Among 10 films with (010) faces, one with an ionisation energy of 4.0 eV is sought. The tolerance is 0.2 eV. Calculations use LAK in VASP and cover one candidate per run. The crystal structures had been relaxed with PBEsol before these calculations. For each candidate, the band gap was calculated earlier. The table below collects these values.

\begin{tabular}{lrrr}
\hline
candidate & crystal structure & film & band gap (eV) \\
\hline
ZrHfO4(010) & Pmmn & 3.6 Å & 4.21 \\
HfO2(010) & P2\_1/c & 10.3 Å & 2.02 \\
ScAlN2(010) & C2/m & 7.6 Å & 1.14 \\
GeSnO4(010) & Cmmm & 6.6 Å & 1.96 \\
SnSiO4(010) & Pc & 10.7 Å & 3.39 \\
Al2GaP3(010) & – & 12 Å, P at the surface & 1.91 \\
SnPb4Se5(010) & R-3m & 4.3 Å & 1.57 \\
ScAlInN3(010) & Imm2 & 8.9 Å & 2.09 \\
GeSnTe2(010) & Cm & 4.3 Å & 0.52 \\
CsHClF(010) & Ima2 & 6.9 Å & 5.79 \\
\hline
\end{tabular}

Earlier results cover films with (010) faces. Within this group, the ionisation energy is mostly higher when the band gap is larger. This trend guides the next choice. The first calculation is for ScAlInN3(010). The result is 4.5 eV. The last result is too high. A crystal with a smaller band gap is next. This is SnPb4Se5(010), with a band gap of 1.57 eV. It gives 4.7 eV. With SnPb4Se5(010), the value moved the wrong way. So the band gap alone does not decide the outcome. Since the value is too high, ScAlN2(010) follows. Its band gap of 1.14 eV is smaller. The calculation gives 4.0 eV. With 4.0 eV, ScAlN2(010) matches the target of 4.0 eV. No further candidates are calculated.